We search 9 crystals of space group R3m that contain sulfur for a density of 2.710 g/cm³ within 0.090 g/cm³, calculating each candidate separately with LDA in GPAW. Each candidate comes with a known mean atomic mass, listed below.

| candidate | mean atomic mass (u) |
|---|---|
| Al2CS | 24.5 |
| CuSiPS | 38.7 |
| ZnCdSeS | 72.2 |
| GaAgSeS | 72.2 |
| ZnBeS2 | 34.6 |
| ZnInPS | 60.8 |
| ZnGaPS | 49.5 |
| ZnAlPS | 38.8 |
| BiAsTe2S | 114.2 |

Earlier results for crystals of space group R3m that contain sulfur show that those with a higher mean atomic mass mostly have a higher density. This guides the choice among the candidates. The search begins with BiAsTe2S, which gives 7.162 g/cm³. To bring the value down, the next candidate is Al2CS, with a lower mean atomic mass of 24.5 u. It gives 2.711 g/cm³. That matches the target of 2.710 g/cm³ within the tolerance, and the search ends after two runs.